Screening of films that contain arsenic by electron affinity

The aim is to find, among 10 films that contain arsenic, one with an electron affinity of 4.548 eV within 0.030 eV. Candidates are calculated one after the other with PBEsol+D3(BJ) in SIESTA 5.4.2. The structures used here had been relaxed with PBE in a previous step. The following table gives each candidate with its band gap, taken from earlier calculations.

| candidate | crystal structure | film | band gap (eV) |
|---|---|---|---|
| In5As2P3(11-20) | R3m | 8.6 Å | 1.139 |
| AlInAs2(11-20) | R3m | 6.3 Å | 0.482 |
| AlAs(110) | zinc blende | 12.2 Å | 0.992 |
| Ga3Sb2As(010) | Imm2 | 6.4 Å | 0.206 |
| Al3GaAs3P(010) | Cm | 10.0 Å | 0.805 |
| Al3Ga2Sb4As(11-20) | R3m | 8.7 Å | 0.791 |
| B2SbAs(11-20) | P3m1 | 7.1 Å | 0.821 |
| GaInAsP(11-20) | R3m | 8.3 Å | 1.275 |
| GaIn2SbAs2(010) | Imm2 | 19.6 Å | 0.267 |
| MgSnAs2(110) | I-42d | 6.5 Å | 0.494 |

The choice is guided by earlier results for films that contain arsenic, in which a larger band gap mostly coincides with a smaller electron affinity.

The search begins with AlAs(110). Its electron affinity is 4.279 eV.

This lies below the target. With its smaller band gap of 0.791 eV, Al3Ga2Sb4As(11-20) is calculated next and gives 3.936 eV.

Al3Ga2Sb4As(11-20) does not follow the expected trend: its result moved away from the target. Other factors besides the band gap matter, and further candidates are calculated. Being below the target, this calls for a smaller band gap. GaIn2SbAs2(010), at 0.267 eV, gives 4.234 eV.

The result falls short of the target. The next candidate therefore has a smaller band gap: Ga3Sb2As(010) (0.206 eV), which gives 4.557 eV.

The crystal matches the target value 4.548 eV within the tolerance, which ends the search.